Selecting by band gap among crystals of space group Cm

I sought, among 11 crystals of space group Cm, a crystal with a band gap of 3.073 eV within 0.100 eV. The band gap was computed with mBJ in VASP 6.6.1, one candidate at a time. The crystal structures used here had previously been relaxed with PBE. The following table shows the mean atomic mass for each candidate, known in advance.

```json
[
  {"candidate": "Al4SbAsP2", "mean atomic mass (u)": 45.8},
  {"candidate": "Zn2CdSe2S", "mean atomic mass (u)": 72.2},
  {"candidate": "In4SbAsP2", "mean atomic mass (u)": 89.7},
  {"candidate": "Al4GaInN6", "mean atomic mass (u)": 31.4},
  {"candidate": "Ga2Cd3GeO8", "mean atomic mass (u)": 48.4},
  {"candidate": "Ga4SbAsP2", "mean atomic mass (u)": 67.2},
  {"candidate": "Al3Ga2InP6", "mean atomic mass (u)": 43.4},
  {"candidate": "GaIn3O6", "mean atomic mass (u)": 51.0},
  {"candidate": "Ge2BiSbSe5", "mean atomic mass (u)": 96.8},
  {"candidate": "Ga3InN4", "mean atomic mass (u)": 47.5},
  {"candidate": "Al3GaO6", "mean atomic mass (u)": 24.7}
]
```

Earlier results for crystals of space group Cm show that those with a higher mean atomic mass mostly have a smaller band gap. I use this to guide the choice of the next candidate.

The search starts with Al4SbAsP2. Its band gap is 1.508 eV. The result is below the target. Moving to a lower mean atomic mass, I took Al4GaInN6, at 31.4 u, which gives 3.078 eV. This crystal is the one sought, and two runs were enough to find it.